We now use GPAW and PBE to find out at what biaxial strain in the (001) plane the volume per atom of Fe (I4/mmm) comes to 10.899 Å³, allowing a tolerance of 0.010 Å³. Each calculation has to use one of the settings listed here: -1.5, -1, -0.5 and 0 %.

The first run, at 0 %, gives 10.935 Å³. At the moment the value is too high. It helps to recall that stretching a crystal usually gives it more volume. Following this, we choose -1 %, and the result is 10.801 Å³.

The last two runs define a straight line, which crosses the target near -0.27 %. The closest setting on offer is -0.5 %. It gives 10.867 Å³. Between the neighbouring settings -0.5 % and 0 %, the result passes the target of 10.899 Å³, yet neither lands within the tolerance. The search therefore ends without a match. The nearest result is 10.867 Å³, for -0.5 %, and interpolating in a straight line puts the target at about -0.26 %.